We want the biaxial strain in the (001) plane at which the minimum direct gap of GaP (zinc blende) comes to 1.72 eV, give or take 0.01 eV. Calculations with PBE in GPAW should tell us. We did not relax the structures in this step. That had already been done with PBEsol. For this study, runs are limited to 0, +0.5, +1 and +1.5 %, with nothing in between.

We start at +0.5 % and get 1.88 eV. Too high so far. One run is not enough to know which way to go, so a second one at 0 % follows, giving 1.96 eV.

The straight line through the two most recent runs hits the target around +1.50 %. At +1.5 %, the nearest available setting, we get 1.71 eV. That result is within the tolerance, which wraps up the search after three runs.